### Matching a target minimum direct gap within a set of crystals of space group Imm2

The task is to identify, among 12 crystals of space group Imm2, a crystal whose minimum direct gap equals 0.8 eV within 0.1 eV. Calculations are performed with HSEsol in the unnamed plane-wave code for one candidate at a time. Before these calculations, the crystal structures had been relaxed with PBEsol.

To guide the search, we use the mean atomic mass, which is known for each candidate and is shown below.

```
candidate   mean atomic mass (u)
Cd3SeS2                     80.1
AlGa2SbP2                   58.4
SrSc2HfO6                   45.2
Al2In3Sb5                  100.7
Zr3Ge3N8                    43.1
Al2In3N5                    46.8
GaIn2P3                     65.4
GaIn2N3                     56.9
Sc2GeTe3Se                  89.2
Al2In3P5                    55.3
Al2In3As5                   77.3
AlGa2SbAs2                  73.0
```

In earlier results for crystals of space group Imm2, those with a higher mean atomic mass have mostly shown a smaller minimum direct gap, and the selection of candidates relies on this. The first candidate is Al2In3N5, for which the minimum direct gap comes out as 1.8 eV. Because the last result is too high, we move to AlGa2SbP2, whose mean atomic mass of 58.4 u is higher. The calculation yields 1.4 eV. From the last two results on a straight line, the target lies at about 75.8 u in mean atomic mass. The run on Al2In3As5 (77.3 u) gives 1.2 eV. To bring the value down toward the target, a crystal with a higher mean atomic mass is chosen next: Cd3SeS2, at 80.1 u, which gives 1.7 eV. For Cd3SeS2 the result departs from the target instead of approaching it, so the mean atomic mass cannot be all that matters. The search goes on from here. Because the last result is too high, we move to Sc2GeTe3Se, whose mean atomic mass of 89.2 u is higher. The calculation yields 0.8 eV. This lies within the tolerance around the target of 0.8 eV, so this crystal is the one sought, found after five runs.